For Sr2HfO4 (I4/mmm), the question was which biaxial strain in the (100) plane would bring the in-plane stress to 4.4 GPa, within 0.5 GPa. Runs with PBE in VASP 6.6.1 were made to settle it. The available settings were -1.6, -0.8, +0.8 and +1.6 %, and no calculations were made between or beyond them.

A first run was made at +0.8 %. It gave 2.2 GPa. At this stage the value was too low. It is known that more stretching needs more tensile stress. The search therefore continued with +1.6 %, and the result was 4.2 GPa. This fell within the tolerance, so the search was complete after two runs.